## Finding a crystal with a wanted electron affinity among films with (110) faces

Here we look for a crystal with an electron affinity of 2.76 eV, within 0.20 eV, among 11 films with (110) faces. One candidate at a time is calculated with PBE using Quantum ESPRESSO 7.5. The table below collects the mean nearest-neighbour distance for all candidates, known from earlier calculations.

| candidate | crystal structure | film | mean nearest-neighbour distance (Å) |
|---|---|---|---|
| BaCl2(110) | fluorite | 15.5 Å | 3.126 |
| CsKSnCl6(110) | F-43m | 7.4 Å | 2.683 |
| SnSiO4(110) | C222_1 | 5.3 Å | 1.712 |
| V2Mn2O7(110) | C2/m | 10.2 Å | 1.795 |
| Cs3K2Cl5(110) | P4/mmm | 5.7 Å | 3.316 |
| AgPS3(110) | C2/m | 17.0 Å | 2.148 |
| SrTe(110) | rock salt | 11.9 Å | 3.286 |
| CsKF2(110) | P4/mmm | 11.7 Å | 2.775 |
| MgO(110) | rock salt | 9.0 Å | 2.048 |
| SnS2(110) | I-42d | 8.7 Å | 2.364 |
| Ga2O3(110) | C2/m | 6.0 Å | 1.856 |

What do earlier results for films with (110) faces tell us? Mostly, a larger mean nearest-neighbour distance goes together with a smaller electron affinity, and we will let this guide the choice.

Starting with Cs3K2Cl5(110), the calculation yields 1.23 eV.

That falls short, so the next candidate is CsKF2(110), with a smaller mean nearest-neighbour distance of 2.775 Å. Its result is 0.79 eV.

The result for CsKF2(110) moved away from the target, against the rule of thumb. So mean nearest-neighbour distance is not all that counts, and the search continues. Because the result is too low, we choose MgO(110), whose mean nearest-neighbour distance of 2.048 Å is smaller. Its result is 2.64 eV.

This is the crystal we were looking for, so the search is finished.